Finding the pressure that gives Na2Ti3Cl8 (R-3m) a desired density

Using VASP with PBE, we looked for the pressure at which Na2Ti3Cl8 (R-3m) attains a density of 2.715 g/cm³, accepting results within 0.020 g/cm³. Runs are available at 0, 1, 2 and 4 GPa and at no other settings.

Our first calculation was done at 0 GPa. It yields 2.549 g/cm³. The value so far is too low. Since pressure raises the density, the next run moved to 1 GPa, which gave 2.645 g/cm³. From a straight line through the last pair of results, the target should be reached near 1.7 GPa. The nearest setting available to us is 2 GPa, and it yields 2.728 g/cm³. This is within the tolerance of the target value, so the search ends here after three runs.